Using PBEsol in the unnamed plane-wave code, we look for the biaxial strain in the (10-10) plane at which the volume per atom of ScAl2InN4 (P3m1) equals 12.30 Å³ to within 0.02 Å³. Keep in mind that calculations are available only at -3, -2, -1 and 0 %, so the answer has to be one of these settings.

The first run, at 0 %, gives 12.59 Å³. So far the result is too high. Recall that stretching a crystal usually gives it more volume. Following that, we try -2 % next and obtain 12.31 Å³. This is within the tolerance, so the search stops here.